# A wanted minimum direct gap for MoSeS (single layer), reached by changing the biaxial strain in its plane

This search looks for the biaxial strain in its plane that gives MoSeS (single layer) a minimum direct gap of 1.74 eV, within 0.03 eV. All runs use GFN1-xTB in tblite 0.8.0. The available settings are -3, -1.5, 0, +1.5 and +3 %. No others can be run.

First setting 0 %. The value comes out as 1.38 eV. The value lies below the target. A second run at -3 % should show the direction. It gives 1.75 eV. This lies within the tolerance. The search ends.